I looked for the pressure at which the volume per atom of SrCaRu2O6 (I-42m) reaches 11.29 Å³, within 0.04 Å³, by calculating it with PET-OMat-S in UPET. Only 0, 4, 8 and 12 GPa can be used as settings.

I started at 0 GPa, which gives 12.05 Å³. I found the value to be too high. As pressure lowers the volume per atom, the next setting to try was 4 GPa, and it gave 11.77 Å³. A straight line through the last two runs reaches the target at about 10.9 GPa. The nearest available setting is 12 GPa, which gives 11.31 Å³. This is within the tolerance of the target, so I stopped the search here.